Screening films that contain antimony for a prescribed surface energy

A crystal with a surface energy of 0.169 J/m², within 0.020 J/m², is sought among 13 films that contain antimony. One candidate at a time is calculated with PBE in VASP.

The table below gives the mean nearest-neighbour distance of each candidate. All values come from earlier calculations.

```
candidate         crystal structure    film  mean nearest-neighbour distance (Å)
Bi3SbTe5Se(010)                  Cm   4.3 Å                                 2.80
AlGa4SbAs4(100)                Imm2   6.2 Å                                 2.51
Al3Ga2InSb6(100)                 C2  13.3 Å                                 2.70
Al3Ga2Sb5(010)                   Cm   6.6 Å                                 2.69
BSb(110)                zinc blende   5.6 Å                                 2.26
CoSb2(001)                   P2_1/c   8.8 Å                                 2.47
PdBiSb(001)                     P-1  19.0 Å                                 2.79
AlGa4Sb5(11-20)                 R3m   8.8 Å                                 2.68
CaGa2Sb2(11-20)                R-3m   4.4 Å                                 2.68
ZnInNiSb(11-20)                P3m1   4.2 Å                                 2.52
Ga2InSb3(010)                  Imm2  13.5 Å                                 2.71
Al5SbAs3P(11-20)                R3m   4.1 Å                                 2.41
TiCuSb(10-10)              P6_3/mmc   7.8 Å                                 2.67
```

We rely on a trend found in earlier results for films that contain antimony. A larger mean nearest-neighbour distance there mostly comes with a lower surface energy. This trend informs which candidate to try.

1. The search starts with AlGa4Sb5(11-20), which gives 0.459 J/m².
2. Too high a result calls for a larger mean nearest-neighbour distance. The candidate Bi3SbTe5Se(010), at 2.80 Å, gives 0.176 J/m².

The result agrees with the target of 0.169 J/m² within the tolerance. This crystal is the one looked for.